At which biaxial strain in the (010) plane does the volume per atom of WP2 (C2/m) come to 14.55 Å³, within 0.02 Å³? I used PBEsol calculations in GPAW 26.7.0 to find out. I can only run the calculation at the following settings: -0.5, 0, +0.5 and +1 %.

I started at 0 %, which gives 14.46 Å³.

The current value is too low. From physics, stretching a crystal usually gives it more volume. The next setting is therefore +1 %, and there the value is 14.67 Å³.

A straight line through the two latest runs points to about +0.43 %. The nearest available setting is +0.5 %, where I obtained 14.56 Å³.

With this result the search is finished, after three runs in total.